### Screening crystals of space group R-3m by mean nearest-neighbour distance

The question was which of 12 crystals of space group R-3m has a mean nearest-neighbour distance of 1.85 Å, within 0.04 Å. I calculated the mean nearest-neighbour distance one candidate at a time with PET-OMAD-S in UPET 0.3.1. Below is the mean atomic mass of each candidate, which was known beforehand.

```
candidate   mean atomic mass (u)
Mg3ZnSi2O8                  23.0
Nb4CN3                      53.2
SnC                         65.4
Mg3ZnGe2O8                  29.4
Y2MgB6                      29.7
Ti2TaB6                     37.9
Li3Ga2                      32.1
Mg3ZnSn2O8                  36.0
HfTi                       113.2
GaInTe2                    109.9
HfTiSi2                     70.6
Mg2ZnCd4S7                  56.3
```

Among crystals of space group R-3m, a higher mean atomic mass has mostly gone with a larger mean nearest-neighbour distance in earlier results. That steered which candidate I picked next.

First up was Mg2ZnCd4S7, with a result of 2.62 Å. Too high, so I picked Mg3ZnGe2O8, whose mean atomic mass of 29.4 u is lower. Its result was 1.87 Å. This one fits, and the search ended after two runs.